Here 8 crystals of the NiAs type are searched for a maximum atomic spin moment of 3.4 μB, within 0.1 μB, with one candidate at a time calculated by WC in FLEUR. The crystal structures had been relaxed with PBEsol before these calculations. Values of the density of states near the Fermi level for all candidates are available from earlier calculations and appear below.

| candidate | DOS within 0.2 eV of the Fermi level (states/eV per atom) |
|---|---|
| CrSe | 0.88 |
| MnAs | 0.73 |
| MnBi | 0.51 |
| MnTe | 0.36 |
| AlCo | 0.84 |
| FeAs | 0.87 |
| CrSb | 0.58 |
| FeSb | 0.86 |

Among crystals of the NiAs type, a higher density of states near the Fermi level has mostly gone with a smaller maximum atomic spin moment in earlier results, and this guides the search.

To begin with, MnAs is calculated and yields 2.5 μB.

Since the result is too low, the next candidate has a lower density of states near the Fermi level. This is CrSb, at 0.58 states/eV per atom, and it gives 2.6 μB.

Too low a result calls for a lower density of states near the Fermi level, and MnBi, with 0.51 states/eV per atom, gives 3.4 μB.

The crystal thus meets the target within the tolerance, and the search ended.